To determine the biaxial strain in the (10-10) plane that gives ScB2 (P6/mmm) a Fermi velocity of 5.904 ×10⁵ m/s (within 0.008 ×10⁵ m/s), I performed calculations with optB88-vdW in CP2K 2026.2. I did not relax the structures with the method used for the properties but beforehand, with PBEsol. Calculations are available only at the following settings: -1.6, -0.8, 0, +0.8 and +1.6 %.

The run at 0 %, with which I began, gives 5.863 ×10⁵ m/s.

As the value is too low and its dependence on the setting is not yet known, I made a second run at +1.6 %. It gives 5.773 ×10⁵ m/s.

A straight line through the last two runs reaches the target at about -0.73 %. The nearest available setting is -0.8 %, and there I obtain 5.902 ×10⁵ m/s.

The result falls within the tolerance, and three runs were enough to reach it.